Target: a mean nearest-neighbour distance of 2.4436 Å for FeCoNi2 (Pmm2), within 0.0010 Å. Parameter: shear strain between [001] and [100]. Method: PBEsol in VASP 6.6.1. Permitted settings for the runs: 0, +0.75, +1.5 and +2.25 %.

Run 1 at 0 % gives 2.4499 Å. Run 1 was made at an extreme setting. Its result exceeds the target, which leaves the settings on one side as the only candidates. +0.75 % follows and yields 2.4439 Å. The deviation from the target is within the tolerance, which ends the search.